Finding the strain along [110] under uniaxial stress that gives SnS2 (Fd-3m) a chosen volume per atom

The question here is which strain along [110] under uniaxial stress brings the volume per atom of SnS2 (Fd-3m) to 23.292 Å³ within 0.020 Å³. It is answered with PBEsol calculations in the unnamed plane-wave code. The choice is limited to -1, 0, +1 and +2 %, because runs were possible only at these settings.

Starting at 0 % gives a value of 23.159 Å³. Up to this point the value was too low. It is known that stretching a crystal usually gives it more volume, so the search moved to +2 % and obtained 23.416 Å³.

The last two runs give a linear estimate of about +1.0 %. The nearest setting to this is +1 %, where the result is 23.290 Å³. This meets the target within the tolerance, which ended the search.